We search for the pressure that gives Ti (bcc) a mean nearest-neighbour distance of 2.77 Å within 0.01 Å. The mean nearest-neighbour distance is calculated with PBE in VASP. Only the settings 0, 1.5, 3 and 6 GPa are available for calculation.

Run 1 is at 3 GPa and gives 2.79 Å.

The last result was too high. The relevant physical fact is that pressure usually brings the atoms closer together. Accordingly, 6 GPa was chosen next. This run gave 2.77 Å. The target is met within the tolerance. The search ends with this run.